The ionisation energy is to be 4.99 eV, within 0.10 eV, for one of 13 films with (100) faces that contain oxygen. Candidates are calculated singly with r2SCAN, using VASP 6.6.1. From earlier calculations, the mean nearest-neighbour distances of the candidates are as follows.

| candidate | crystal structure | film | mean nearest-neighbour distance (Å) |
|---|---|---|---|
| SiO2(100) | rutile | 10.5 Å | 1.73 |
| HfSiO4(100) | P-42_1m | 4.5 Å | 1.68 |
| TiO2(100) | rutile | 9.2 Å | 1.85 |
| ThSeO(100) | P4/nmm | 6.0 Å | 2.52 |
| ZrO2(100) | P4_2/nmc | 7.2 Å | 2.02 |
| HfWO4(100) | P4/nmm | 3.5 Å | 1.98 |
| ZrSeO(100) | P4/nmm | 5.5 Å | 2.32 |
| Al2O3(100) | C2/m | 22.9 Å | 1.78 |
| Sr2ZrTiO6(100) | I4/m | 11.2 Å | 2.05 |
| SnSiO4(100) | P-42_1m | 4.5 Å | 1.68 |
| Sr2MgWO6(100) | I4/m | 5.6 Å | 1.95 |
| NaSbO3(100) | Pnma | 8.2 Å | 2.00 |
| NaNO2(100) | Imm2 | 8.9 Å | 1.54 |

Earlier results suggest that, for films with (100) faces that contain oxygen, a larger mean nearest-neighbour distance usually comes with a lower ionisation energy, so we choose accordingly. First, NaSbO3(100): 6.46 eV. Since the value exceeds the target, we choose a larger mean nearest-neighbour distance: ZrSeO(100) (2.32 Å), which gives 5.10 eV. Too high. We therefore take ThSeO(100), whose mean nearest-neighbour distance is larger (2.52 Å), and obtain 4.96 eV. This is the crystal we were looking for, so the search ends here.